The task is to find the pressure at which the mean nearest-neighbour distance of KI (rock salt) reaches 3.243 Å, within 0.020 Å. Each run is an r2SCAN calculation in GPAW 26.7.0. Runs are available only at the following settings: 0, 2, 4, 6 and 8 GPa.

The first run, at 0 GPa, gives 3.536 Å. It is known that pressure usually brings the atoms closer together. As the value so far is too high, 4 GPa is the appropriate next setting. It yields 3.315 Å. The last two runs define a straight line that meets the target at about 5.3 GPa. The nearest possible setting, 6 GPa, yields 3.251 Å. The result matches the target 3.243 Å within the tolerance, so no further runs are needed.

The table below lists all runs described above, in the order in which they were made.

```
pressure (GPa)  mean nearest-neighbour distance (Å)
0                                             3.536
4                                             3.315
6                                             3.251
```